# Adjusting share of Al replaced by Sc to reach a chosen band gap in GaAl3N4 (Pm)

Goal for GaAl3N4 (Pm): find the share of Al replaced by Sc that gives a band gap of 3.4 eV, to within 0.1 eV. Runs are done in Quantum ESPRESSO 7.5 at the PBE level. Runs can be done only at 0, 33.3, 66.7 and 100 %.

The first setting tried is 66.7 %, which gives 2.7 eV. Since the value is too low and the trend is unknown, a test run follows at 100 %: 1.2 eV. Wrong direction. The next run goes to the other side, 0 %, and gives 3.4 eV. Close enough to 3.4 eV. Stopped after three runs.

For reference, here is the full list of runs so far, oldest first.

| share replaced (%) | band gap (eV) |
|---|---|
| 66.7 | 2.7 |
| 100 | 1.2 |
| 0 | 3.4 |